Calculations with MACE-MPA-0 in MACE were used to determine the biaxial strain in the (100) plane for which Si2Ge2Sn (Cm) reaches a mean nearest-neighbour distance of 2.434 Å, within 0.002 Å. Calculations are available only at -3, -2, -1 and 0 %, so the answer is limited to these settings.

We started at 0 %, which gives 2.446 Å.

Given that stretching a crystal usually moves its atoms apart, a value that is too high points toward −2 %, and the run there gave 2.425 Å.

The last two runs, joined by a straight line, suggest roughly −1.1 %, and the nearest setting we could use, −1 %, yields 2.435 Å.

That is close enough to the target, 2.434 Å, and the search stops here after three runs.